In this example we search 13 crystals that contain tungsten for one with a formation energy of −1.7246 eV/atom, within 0.0400 eV/atom. Each candidate's formation energy is calculated in turn with PBEsol in VASP. From earlier calculations we already know the volume per atom of each candidate:

| candidate | volume per atom (Å³) |
|---|---|
| ZrNbWC3 (P3m1) | 11.22 |
| Ag2W3O9 (P-3m1) | 12.37 |
| Pt3W (I4/mmm) | 14.99 |
| TaIr2W (P4/mmm) | 15.17 |
| WMo3N4 (P2/m) | 9.84 |
| CoWMo2Si8 (Immm) | 12.98 |
| TiTaWC3 (Imm2) | 10.34 |
| Ir3WO8 (R-3) | 9.82 |
| WSnS5 (I4mm) | 29.60 |
| TaRuW2 (F-43m) | 15.58 |
| WMoC (R3m) | 12.21 |
| Ta3V2WC6 (P-6) | 10.84 |
| Cr3WSb4 (P2/m) | 19.68 |

A helpful pattern from earlier results on crystals that contain tungsten is that a larger volume per atom usually comes with a higher formation energy. We follow it when choosing.

1. We begin with WSnS5, which gives a formation energy of −0.0521 eV/atom.
2. The result is above the target, so the next candidate should have a smaller volume per atom. We choose Ag2W3O9, with 12.37 Å³, and get −1.7277 eV/atom.

That falls within the tolerance, so the search among the crystals is complete.